Here we go through 9 crystals that contain zinc, calculating the effective hole mass of one at a time with r2SCAN+D4 in VASP, until one reaches 0.24 mₑ within 0.03 mₑ. For each candidate the band gap is already known from earlier calculations:

| candidate | structure | band gap (eV) |
|---|---|---|
| Zn2IN | P3m1 | 0.57 |
| Zn4CdSe2S3 | R3m | 1.82 |
| ZnHgS2 | P-4m2 | 0.94 |
| Zn3Bi2S2Cl8 | C2/m | 3.04 |
| MgZn3S4 | P3m1 | 2.92 |
| MgZn3Se4 | P3m1 | 2.10 |
| MgZn3Te4 | P3m1 | 1.90 |
| MgZn3O4 | Pmc2_1 | 1.79 |
| ZnSiN2 | R3m | 1.19 |

For crystals that contain zinc, earlier results suggest that the band gap and the effective hole mass tend to rise together. That helps in choosing which candidate to try.

First we calculate Zn4CdSe2S3 and obtain 0.41 mₑ. Too high, so we pick a smaller band gap. For ZnSiN2, with 1.19 eV, we get 0.69 mₑ. The result for ZnSiN2 moved away from the target, against the rule of thumb. So the band gap is not all that counts. We continue the search. We need a lower value, so we choose Zn2IN with its smaller band gap of 0.57 eV. It gives 0.24 mₑ. The search ends here, since this crystal is the one sought.